## Choice of pressure for a target lattice parameter a in TeBr2 (rutile)

Task: find the pressure that brings the lattice parameter a of TeBr2 (rutile) to 7.62 Å (tolerance 0.03 Å). Method: rev-vdW-DF2, program: VASP 6.6.1. The calculations are restricted to the settings 0, 1, 2 and 4 GPa.

First run: 0 GPa, result 7.93 Å. With the value too high, the next setting is chosen on the side indicated by physics: pressure usually shortens the lattice parameters. This gives 2 GPa, with the result 7.57 Å. Target bracketed by 0 GPa and 2 GPa. Next run at 1 GPa: 7.70 Å. No setting meets the tolerance. The target 7.62 Å lies between the results for 1 GPa and 2 GPa, which are neighbours, but neither result is close enough. The closest is 2 GPa, with 7.57 Å. A straight line between the two results reaches the target at about 1.6 GPa.